The question is which of 10 crystals that contain zirconium has a band gap of 0.4 eV, within 0.1 eV. The band gap is calculated for one candidate at a time with PBE in CP2K.

Values of the formation energy from earlier calculations are available for all candidates and are collected below.

```
candidate,structure,formation energy (eV/atom)
ZrNbPb2O6,R3m,-2.18
ZrSi2SnO8,Cm,-2.50
Zr2HfSnO8,Amm2,-2.93
SrZrSO2,P4/mmm,-2.68
ZrSiGe2,P-4m2,0.33
Zr4NiPd3Sn4,P-43m,-0.73
ZrTiSe4,P2_1/m,-1.13
Zr2HfTiPb4O12,Amm2,-2.43
ZrHf2TiO8,Pmmm,-3.38
Y2ZrCdO6,P2_1/c,-2.91
```

The choice of the next candidate is guided by earlier results for crystals that contain zirconium, in which a higher formation energy is mostly accompanied by a smaller band gap.

The search starts with Zr2HfTiPb4O12, for which the calculation gives 2.3 eV. This is above the target, so a crystal with a higher formation energy is taken next. The choice is Zr4NiPd3Sn4, whose formation energy is -0.73 eV/atom, and it gives 0.4 eV. This crystal is therefore the one sought, and the search ends here.